## Search among sheets that contain niobium for a wanted density of states near the Fermi level

The task was to find which of 8 sheets that contain niobium had a density of states near the Fermi level of 0.40 states/eV per atom, within 0.01 states/eV per atom. The density of states near the Fermi level was calculated with r2SCAN+D3(BJ) in VASP for one candidate at a time.

Earlier calculations had given the mean nearest-neighbour distance for every candidate. The values were as follows.

```
candidate                            form  mean nearest-neighbour distance (Å)
NbWTe4                       single layer                                 2.74
NbWTe2S2                         2 layers                                 2.52
NbWS4                        single layer                                 2.42
NbWSe4                       single layer                                 2.55
NbSnSe4                      single layer                                 2.63
NbSnS4                       single layer                                 2.50
NbTeSe      turned 180°, Se over a hollow                                 2.66
Nb2PdSe3S3                   single layer                                 2.44
```

We used a trend seen in earlier results for sheets that contain niobium: a larger mean nearest-neighbour distance mostly went with a higher density of states near the Fermi level. NbTeSe was taken first, and its density of states near the Fermi level came out at 0.97 states/eV per atom. With the result too high, we chose NbWS4, whose mean nearest-neighbour distance of 2.42 Å was smaller. Its calculation gave 0.40 states/eV per atom. This crystal met the requirement, and no further candidates were checked.